## Progress on finding a wanted band gap among crystals of four elements

This report follows a search among 14 crystals of four elements. The target is a band gap of 1.675 eV within 0.070 eV, and we calculate each candidate with r2SCAN in VASP.

Earlier calculations give the formation energy for each candidate, as the table lists.

<table>
<tr><th>candidate</th><th>structure</th><th>formation energy (eV/atom)</th></tr>
<tr><td>Al4In3As6N</td><td>R3m</td><td>-0.35</td></tr>
<tr><td>MgCd2Hg3S6</td><td>Cm</td><td>-0.63</td></tr>
<tr><td>Ga2BSbAs2</td><td>P3m1</td><td>-0.15</td></tr>
<tr><td>CsRbZrF6</td><td>P-3m1</td><td>-3.70</td></tr>
<tr><td>ZrHfGe2O6</td><td>Pmm2</td><td>-2.48</td></tr>
<tr><td>InB5Sb4P2</td><td>P3m1</td><td>0.22</td></tr>
<tr><td>CoNiSiGe</td><td>Pm</td><td>-0.31</td></tr>
<tr><td>Cu2AgPSe4</td><td>I-42m</td><td>-0.20</td></tr>
<tr><td>BaNbAl2O6</td><td>I-42m</td><td>-2.83</td></tr>
<tr><td>Na2LiRh3O6</td><td>C2/m</td><td>-1.41</td></tr>
<tr><td>MgZnHgS3</td><td>P3m1</td><td>-0.91</td></tr>
<tr><td>Ga6SbAsP4</td><td>C222</td><td>-0.42</td></tr>
<tr><td>Li8AlGa3Rh4</td><td>P-43m</td><td>-0.51</td></tr>
<tr><td>NbRuMoC</td><td>P-6m2</td><td>-0.21</td></tr>
</table>

Among crystals of four elements, a higher formation energy mostly goes with a smaller band gap, according to earlier results. The search uses this to pick candidates.

For MgZnHgS3, the first candidate, we get 1.281 eV.

To bring the value up, we take Na2LiRh3O6, a crystal with a lower formation energy of -1.41 eV/atom. The result is 1.721 eV.

This crystal meets the criterion, and the search closes.